Which of the crystals of space group I4/mmm reaches the wanted lattice parameter a?

Among 10 crystals of space group I4/mmm, we look for a lattice parameter a of 4.15 Å, within 0.03 Å. One candidate at a time, vdW-DF3-opt2 calculations in Quantum ESPRESSO 7.5 give the lattice parameter a. The following table gives the mean atomic mass, known in advance, for each candidate.

| candidate | mean atomic mass (u) |
|---|---|
| AlCd2Cu5 | 71.19 |
| Ti6TaCu4Mo | 68.19 |
| AgAu3 | 174.69 |
| Cd2SiO4 | 45.27 |
| Sr2WO4 | 60.44 |
| AgPd3 | 106.78 |
| CoGe2 | 68.06 |
| InAuSn | 143.50 |
| AlCu5Au2 | 92.33 |
| Zn2AlCu5 | 59.43 |

Among crystals of space group I4/mmm, a higher mean atomic mass mostly goes with a larger lattice parameter a, according to earlier results. This guides which candidate we try.

First comes AgPd3, with a result of 3.92 Å. Since the value is too low, we try InAuSn, which has a higher mean atomic mass (143.50 u). It gives 4.17 Å. The search therefore ends with this crystal as the one we are looking for.